Finding the share of Ti replaced by La that gives TiO2 (rutile) the wanted distance to the site's neighbours

At what share of Ti replaced by La does the distance to the site's neighbours of TiO2 (rutile) come to 2.36 Å (within 0.01 Å)? To find out, we ran PBEsol calculations in the unnamed code. Only a fixed set of settings is available for runs, namely 0, 6.25, 12.5 and 25 %.

We start at 6.25 % and get 2.30 Å. That falls short of the target. To see which way to go we need a second run, at 25 %, and it gives 2.39 Å. The target lies between the results at 6.25 % and 25 %, so we try 12.5 %, which lies between them. It gives 2.36 Å. With that, the result is inside the tolerance and no further runs are needed.